Using PET-MAD-S 1.6 in UPET 0.3.1, I look for the strain along [001] under uniaxial stress at which the density of Pt2WMo (Pm) equals 17.97 g/cm³, within 0.02 g/cm³. Keep in mind that the calculations cover just 0, +1.5, +3 and +4.5 %. Values in between were not computed.

My first run, at 0 %, gives 18.20 g/cm³. The current result is too high. I use the fact that stretching a crystal usually lowers its density to choose the side, and run +1.5 %. The result is 18.09 g/cm³. According to a linear estimate from the last two runs, about +3.1 % should hit the target. The nearest available choice is +3 %. It yields 17.98 g/cm³. Close enough: the search finishes here, after three runs in total.